For TeSe5 (P1), the share of Se replaced by Sb is changed until the distance to the site's neighbours is 2.83 Å, within 0.02 Å. All runs are done with PBEsol in VASP. Only the values 0, 4, 10 and 20 % can be sampled in the calculations.

A first run at 10 % yields 2.73 Å. Too low so far. To find the direction, a second run is made at 0 %, giving 2.45 Å. The last step went the wrong way. The next run is at 20 %, on the other side, and gives 2.82 Å. This is within the tolerance of the target. The search ends here.